We want to find the biaxial strain in the (100) plane at which NiPbCl4 (C2/m) has a volume per atom of 23.72 Å³, allowing a tolerance of 0.05 Å³. The calculations use rev-vdW-DF2 in VASP. The available settings for this search are -4.5, -3, -1.5 and 0 %, so the answer has to be taken from these alone.

We begin at 0 %, which yields 24.05 Å³. Because stretching a crystal usually gives it more volume, a result that is too high tells us which side of the range to try next. We therefore choose -3 % and obtain 23.41 Å³. A straight line through the last two runs reaches the target at about -1.5 %. The nearest available setting is -1.5 %, which gives 23.74 Å³. This lies within the tolerance, which completes the search.